Using VASP with SCAN, we search for the thickness of a film with (001) faces at which NaIO4 (I4_1/a) reaches a minimum direct gap of 2.76 eV, within 0.02 eV. Before these calculations, the structures had been relaxed with another method, r2SCAN. Calculations are available only at the following settings: 5.9, 8.8, 11.7 and 14.7 Å.

Our starting point is 11.7 Å, which gives 2.63 eV. Too low, then. One result alone does not show the direction, so the next run is at 14.7 Å. The result is 2.56 eV.

That moved away from the target. We therefore turn to the other side and run at 8.8 Å, which gives 2.75 eV. The result lies within the tolerance, so no further runs are needed.